Calculations with MACE-MPA-0 in MACE 0.3.16 serve to establish the strain along [100] under uniaxial stress at which GaInAs2 (Cm) attains a transverse strain of −0.70 %, within 0.07 %. The available runs are restricted to the settings -2.4, -1.2, +1.2 and +2.4 %.

The initial run is made at −2.4 % and gives 0.77 %. The last value was too high. Because a crystal that is stretched in one direction usually shrinks across it, the search continued at −1.2 %, where the value is 0.38 %.

The last two results, joined by a straight line, reach the target at roughly +2.1 %. At +2.4 %, the nearest available setting, the result is −0.72 %. The value is within the tolerance of the target, so the search stops here, after three runs in total.